Selecting one of the crystals of space group P2_1/m by its longitudinal speed of sound

Among 13 crystals of space group P2_1/m, we look for a longitudinal speed of sound of 5.94 km/s. A deviation of up to 0.10 km/s is accepted. Candidates are calculated one by one with PET-MAD-S 1.6, using UPET.

Each candidate's mean nearest-neighbour distance has been calculated before. The values are listed below.

| candidate | mean nearest-neighbour distance (Å) |
|---|---|
| Sb2Te2S | 2.7745 |
| SiGeSnN4 | 1.8047 |
| Ti2AlCu | 2.6236 |
| Hf2SiSn | 2.6820 |
| HfTiGe2 | 2.6298 |
| SiSn2N4 | 1.8609 |
| GeSn2N4 | 1.9228 |
| Si5Sn | 2.3859 |
| Cd2SnS3 | 2.7392 |
| Ba2ZnAsN | 2.3500 |
| Th2BrN2Cl | 2.6397 |
| PtIrSi2 | 2.4086 |
| In6Se7 | 2.7222 |

Earlier results for crystals of space group P2_1/m show that a larger mean nearest-neighbour distance mostly goes with a lower longitudinal speed of sound. This guides the choice.

1. We calculate HfTiGe2 first. It gives 4.74 km/s.
2. Too low. We move to a smaller mean nearest-neighbour distance and pick Ba2ZnAsN, whose mean nearest-neighbour distance is 2.3500 Å. This gives 3.84 km/s.
3. The result for Ba2ZnAsN moved away from the target. This goes against the rule of thumb. So mean nearest-neighbour distance is not all that counts. The search goes on. Since the result is too low, we choose a crystal with a smaller mean nearest-neighbour distance. This is SiSn2N4, at 1.8609 Å. Its result is 6.46 km/s.
4. A straight line through the last two results reaches the target at a mean nearest-neighbour distance near 1.9580 Å. The closest candidate still left is GeSn2N4 (1.9228 Å), which gives 5.85 km/s.

This is the crystal we wanted. It took four runs.